A screen of films that contain indium for a chosen ionisation energy

Which of 11 films that contain indium has an ionisation energy of 5.356 eV, within 0.030 eV? We calculate the ionisation energy with r2SCAN+D3(BJ) in VASP, one candidate at a time. Geometry: relaxed with PBE before the calculations shown here.

Each candidate's band gap has been calculated before. The values are listed below.

| candidate | crystal structure | film | band gap (eV) |
|---|---|---|---|
| In2SbAs(110) | – | 9 Å, As at the surface | 0.8 |
| AlIn2AsP2(11-20) | P3m1 | 4.2 Å | 2.2 |
| AlGaInAs3(11-20) | P3m1 | 8.3 Å | 1.5 |
| AlInSbP(11-20) | P3m1 | 4.3 Å | 1.8 |
| In2AsP(100) | Pmn2_1 | 8.6 Å | 1.3 |
| InSb(110) | – | 9 Å, Sb at the surface | 0.9 |
| Ga3InN4(10-10) | – | 11 Å, In at the surface | 0.6 |
| InAs(110) | – | 9 Å, As at the surface | 1.1 |
| AgInTe2(100) | P-42_1m | 7.3 Å | 1.0 |
| In3SbP2(100) | I-4m2 | 8.8 Å | 0.9 |
| In2SeS2(100) | C2 | 14.8 Å | 0.9 |

Earlier results for films that contain indium give a useful rule. A larger band gap mostly comes with a higher ionisation energy. So the band gap guides the choice. For AlInSbP(11-20), the first candidate, the ionisation energy is 5.504 eV. Too high. We move to a smaller band gap and pick AlGaInAs3(11-20), whose band gap is 1.5 eV. This gives 5.352 eV. This crystal meets the target of 5.356 eV. The search ends after two runs.